**Target density of Ba2NbRuO6 (P4/mmm): scan over strain along [110] under uniaxial stress**

Calculations with PBEsol in VASP were used to find the strain along [110] under uniaxial stress giving Ba2NbRuO6 (P4/mmm) a density of 7.116 g/cm³, within 0.005 g/cm³. Only the settings 0, +1, +2 and +3 % were available for the runs.

The run at 0 % came first and gave 7.178 g/cm³.

The next setting, +2 %, was chosen on the side indicated by the fact that stretching a crystal usually lowers its density, as the value so far was too high. It gave 7.113 g/cm³. The value lay within the tolerance, which ended the search.